This section searches 12 crystals of space group Pa-3 for a maximum zone-centre phonon frequency without LO shift of 137.9 cm⁻¹ within 10.0 cm⁻¹. Each candidate is calculated in turn with MACE-MPA-0 in MACE 0.3.16.

For each candidate, the volume per atom is already known from earlier calculations:

| candidate | volume per atom (Å³) |
|---|---|
| HgSe2 | 26.95 |
| PdTe2 | 25.07 |
| HgS2 | 22.94 |
| FeTe2 | 20.32 |
| SnP2 | 21.44 |
| MoP2 | 18.14 |
| FeS2 | 13.25 |
| FeSe2 | 15.92 |
| PtSb2 | 23.45 |
| PtAs2 | 18.39 |
| HgO2 | 14.87 |
| PdSb2 | 23.62 |

For crystals of space group Pa-3, earlier results link a larger volume per atom to a mostly lower maximum zone-centre phonon frequency without LO shift, and the search relies on this link. For the first candidate, FeS2, the calculation yields 386.6 cm⁻¹. The result is too high. A larger volume per atom points to FeTe2, with 20.32 Å³, and the calculation gives 238.0 cm⁻¹. A linear estimate from the last two results places the target near a volume per atom of 25.08 Å³. The nearest remaining candidate is PdTe2 (25.07 Å³), which yields 135.7 cm⁻¹. With this value within the tolerance, the search has found its crystal after three runs.